Tuning the volume per atom of Au (fcc) by biaxial strain in the plane normal to [111]

For Au (fcc), the biaxial strain in the plane normal to [111] is sought that gives a volume per atom of 17.40 Å³, with a tolerance of 0.01 Å³. All runs use r2SCAN in the unnamed plane-wave code. The available settings are limited to -2.5, -2.08, -1.67, -1.25, -0.83 and 0 %, and each run uses one of these.

Starting at -2.5 %, the calculation yields 17.31 Å³. At this stage the result is too low, and stretching a crystal usually gives it more volume. Setting -1.67 % is therefore run next. It gives 17.40 Å³. This is within the tolerance, and the search ends.